# Selecting one of the crystals of space group R-3m by effective hole mass

The aim is to find which of 15 crystals of space group R-3m has an effective hole mass of 0.88 mₑ, to within 0.07 mₑ. The effective hole mass is calculated for one candidate at a time with r2SCAN+D3(BJ) in VASP. The candidates and their band gap, as obtained in earlier calculations, are tabulated below.

| candidate | band gap (eV) |
|---|---|
| PdPt3S8 | 0.560 |
| MgCl2 | 6.479 |
| ZrNCl | 2.062 |
| La2SeCl2F2 | 3.067 |
| La2Te2S | 1.327 |
| InBi3Se6 | 0.785 |
| Sb2S3 | 0.543 |
| KBiO2 | 1.192 |
| Bi2Te2Se | 0.522 |
| LiSbSe2 | 0.847 |
| P2Te2Se | 0.325 |
| LiAgCl2 | 3.134 |
| La2GeCl2 | 0.594 |
| LiAuCl2 | 1.248 |
| Sb2TeSe2 | 0.500 |

For crystals of space group R-3m, previous results indicate that the effective hole mass is mostly larger where the band gap is larger, and the search makes use of this. KBiO2 is taken first, and its effective hole mass is 2.06 mₑ. With the value above the target, a candidate with a smaller band gap is needed, and P2Te2Se (0.325 eV) gives 0.22 mₑ. Linear estimate from the last two results: band gap about 0.636 eV. Closest remaining candidate: La2GeCl2, at 0.594 eV. Result: 0.88 mₑ. This crystal is therefore the one being looked for.